Matching a target electron affinity within films that contain aluminium

Looking among 14 films that contain aluminium for an electron affinity of 4.08 eV within 0.08 eV. Electron affinity is calculated for one candidate at a time, with HSE06@PBE in GPAW. The input structures are r2SCAN relaxed structures. Band gap for each candidate, from earlier calculations:

\begin{tabular}{lrrr}
\hline
candidate & crystal structure & film & band gap (eV) \\
\hline
AlGa3As3P(010) & Cm & 9.9 Å & 1.5 \\
Al3AsPN(010) & Imm2 & 7.4 Å & 1.5 \\
Al2Ga2AsP3(010) & Cm & 5.9 Å & 1.2 \\
AlP(10-10) & wurtzite & 10.0 Å & 2.6 \\
AlSb(11-20) & wurtzite & 13.0 Å & 1.6 \\
AlInSbP(11-20) & R3m & 4.3 Å & 2.3 \\
AlGa2N3(100) & Imm2 & 4.7 Å & 2.5 \\
Al2GaAs2P(010) & Imm2 & 11.9 Å & 1.8 \\
AlGa2As3(100) & Imm2 & 6.0 Å & 0.9 \\
Al2GaB3N6(10-10) & P31m & 12.8 Å & 3.7 \\
TaAlO4(100) & C2/m & 5.8 Å & 6.3 \\
AlGa2As2P(010) & Cm & 4.0 Å & 2.5 \\
Al2PN(010) & Cm & 5.2 Å & 2.7 \\
Al4GaSb4As(010) & Cm & 6.5 Å & 0.7 \\
\hline
\end{tabular}

For films that contain aluminium, earlier results link a larger band gap mostly to a smaller electron affinity, which guides the next choice.

Al4GaSb4As(010) first: 4.62 eV. The result is too high, so AlSb(11-20) follows, its band gap larger at 1.6 eV. Result 3.60 eV. The last two results, joined by a straight line, reach the target at a band gap of approximately 1.2 eV. The next candidate is therefore Al2Ga2AsP3(010) (1.2 eV), giving 4.76 eV. This is too high, so a crystal with a larger band gap is taken next: AlGa3As3P(010), whose band gap is 1.5 eV. It gives 4.06 eV. It is within tolerance, so this is the crystal sought.